We need the pressure that brings the volume per atom of NbRu (P4/mmm) to 14.955 Å³, within 0.060 Å³. Runs are made with PET-OMat-S in UPET. The run grid is fixed at 0, 5, 10, 15 and 20 GPa. Points between these settings cannot be run.

The first run is at 0 GPa. It gives 16.101 Å³.

It is known that pressure lowers the volume per atom. The value is too high, so 5 GPa is the next setting. It gives 15.762 Å³.

A straight line through the last two runs reaches the target at about 16.9 GPa. The nearest available setting is 15 GPa. It gives 15.181 Å³.

By a straight line through the last two results, the target lies at about 18.9 GPa. Closest setting: 20 GPa. It gives 14.930 Å³.

14.930 Å³ at 20 GPa is close enough to 14.955 Å³. The search ends after four runs.